### Searching crystals that contain zinc for a target effective hole mass

The aim is to find, among 15 crystals that contain zinc, one with an effective hole mass of 0.21 mₑ to within 0.02 mₑ. I compute the effective hole mass for one candidate at a time using r2SCAN in VASP. For each candidate, earlier calculations provide the minimum direct gap, which I list below.

```json
[
  {"candidate": "Zn2BeS3", "structure": "R3m", "minimum direct gap (eV)": 3.44},
  {"candidate": "Zn3CdHgSe5", "structure": "Imm2", "minimum direct gap (eV)": 0.93},
  {"candidate": "Zn4Te2SeS", "structure": "P-42m", "minimum direct gap (eV)": 1.45},
  {"candidate": "Zn3CdSe3S", "structure": "R3m", "minimum direct gap (eV)": 1.68},
  {"candidate": "CsZnP", "structure": "P-6m2", "minimum direct gap (eV)": 1.20},
  {"candidate": "MgZnS2", "structure": "Cm", "minimum direct gap (eV)": 3.44},
  {"candidate": "Ca3ZnO4", "structure": "P-6m2", "minimum direct gap (eV)": 2.79},
  {"candidate": "MgZnCdO3", "structure": "Cm", "minimum direct gap (eV)": 1.24},
  {"candidate": "ZnAlAsS", "structure": "R3m", "minimum direct gap (eV)": 1.81},
  {"candidate": "ZnPbS2", "structure": "P-4m2", "minimum direct gap (eV)": 1.94},
  {"candidate": "Zn2BeHg3Se6", "structure": "Cm", "minimum direct gap (eV)": 0.37},
  {"candidate": "Zn6Te5O", "structure": "P31m", "minimum direct gap (eV)": 0.44},
  {"candidate": "ZnSnAs2", "structure": "I-42d", "minimum direct gap (eV)": 0.33},
  {"candidate": "ZnCd2Te2Se", "structure": "Imm2", "minimum direct gap (eV)": 1.05},
  {"candidate": "ZnGa2SnN4", "structure": "Pm", "minimum direct gap (eV)": 0.61}
]
```

In earlier results for crystals that contain zinc, candidates with a larger minimum direct gap mostly showed a larger effective hole mass. I choose the next candidate accordingly.

The first candidate is CsZnP, for which I obtain 0.26 mₑ.

Since the value is too high, the next candidate should have a smaller minimum direct gap. I take ZnCd2Te2Se (1.05 eV), which yields 0.22 mₑ.

This crystal matches the target of 0.21 mₑ within the tolerance, so it is the one I was looking for. The search took two runs.